The task was to identify which of 12 crystals that contain beryllium has a mean nearest-neighbour distance of 2.371 Å within 0.030 Å. The mean nearest-neighbour distance was computed successively for individual candidates with SevenNet-l3i5 in SevenNet.

The mean atomic mass of each candidate is already known and is listed below.

| candidate | structure | mean atomic mass (u) |
|---|---|---|
| MgBeSi2As4 | I-4 | 49 |
| BeO | wurtzite | 13 |
| ZnBeO2 | P3m1 | 27 |
| CaBe2CS | P3m1 | 20 |
| Be2Si | antifluorite | 15 |
| BeS | wurtzite | 21 |
| ZnBeS2 | I-42d | 35 |
| BeCdTeSe | Amm2 | 82 |
| KBe2BBr2O3 | R32 | 31 |
| BePbSeS | Pmm2 | 82 |
| MgBe3O4 | P3m1 | 14 |
| BeAg4O6 | R-3m | 49 |

Earlier results for crystals that contain beryllium show that those with a higher mean atomic mass mostly have a larger mean nearest-neighbour distance. This trend was used to guide the choice among the candidates.

We began with BeCdTeSe, for which the mean nearest-neighbour distance is 2.516 Å. As the result exceeds the target, we turned to a crystal with a lower mean atomic mass, namely MgBeSi2As4 (49 u), which yields 2.360 Å. As this value matches the target within the tolerance, the search ends with this crystal, after two runs in total.